We're looking among 10 crystals that contain germanium for one with a minimum direct gap of 5.12 eV, give or take 0.20 eV. Each candidate is calculated with r2SCAN in VASP 6.6.1, one after the other.

So before starting, here is the formation energy of each candidate, as found in earlier calculations.

| candidate | formation energy (eV/atom) |
|---|---|
| SiGeO4 (Imm2) | −2.3526 |
| Si5Ge7 (Cm) | 0.0116 |
| NaGeI3 (R3m) | −0.8110 |
| Ru4Si3Ge (R3) | −0.5472 |
| ZrHf2GeO8 (P2) | −3.2882 |
| SiGeO4 (C2) | −2.4061 |
| KSrGeO3F (P-6m2) | −2.3673 |
| CsGeI3 (R3m) | −1.0823 |
| GeSnO4 (P-6m2) | −1.5032 |
| CsGeCl3 (R3m) | −1.5253 |

For crystals that contain germanium, the formation energy and the minimum direct gap have mostly moved in opposite directions in earlier results: a higher formation energy, a smaller minimum direct gap. That tells us where to look next.

First we calculate CsGeCl3. The result is 2.32 eV. The value is below the target, so we move to SiGeO4 (C2), with its lower formation energy of −2.4061 eV/atom. It gives 5.05 eV. So this crystal is the match, and the search ends after two runs.